### The mean nearest-neighbour distance of TaP (NiAs type) as a function of the pressure

To determine the pressure at which TaP (NiAs type) attains a mean nearest-neighbour distance of 2.533 Å, within 0.001 Å, a series of PBE calculations was carried out in GPAW. Only the settings 0, 2.5, 5 and 7.5 GPa can be examined, as the runs are restricted to these values.

Starting at 7.5 GPa, the calculation gives 2.515 Å.

It is known that pressure usually brings the atoms closer together. As the result so far was too low, the search continued with 5 GPa, yielding 2.524 Å.

From the last two runs, a linear estimate puts the target at roughly 2.5 GPa. The closest setting that can be used is 2.5 GPa, where the value is 2.533 Å.

That result falls within the tolerance, which brought the search to an end.

A summary of every run described above, listed in chronological order, is provided in the table below.

\begin{tabular}{lr}
\hline
pressure (GPa) & mean nearest-neighbour distance (Å) \\
\hline
7.5 & 2.515 \\
5 & 2.524 \\
2.5 & 2.533 \\
\hline
\end{tabular}